# Using the share of As replaced by Sb to bring the lattice parameter a of AlAs (rock salt) to a wanted value

For AlAs (rock salt), we look for the share of As replaced by Sb at which the lattice parameter a comes to 5.332 Å, allowing a deviation of 0.020 Å. Each run uses LDA in CP2K 2026.2. Calculations are available only at the following settings: 0, 25, 50, 75 and 100 %.

A first calculation at 0 % returns 5.214 Å. Since the opening run sat at an end of the available settings and fell short of the target, the search can move in one direction only. The next candidate is 50 %, which yields 5.456 Å. Next, a straight line through the two latest points suggests about 24 %. The nearest available choice, 25 %, yields 5.341 Å. This is within the tolerance, so the search ends.

Gathered in one place, the runs of this exercise are listed below in the sequence in which they were made.

\begin{tabular}{lr}
\hline
share replaced (\%) & a (Å) \\
\hline
0 & 5.214 \\
50 & 5.456 \\
25 & 5.341 \\
\hline
\end{tabular}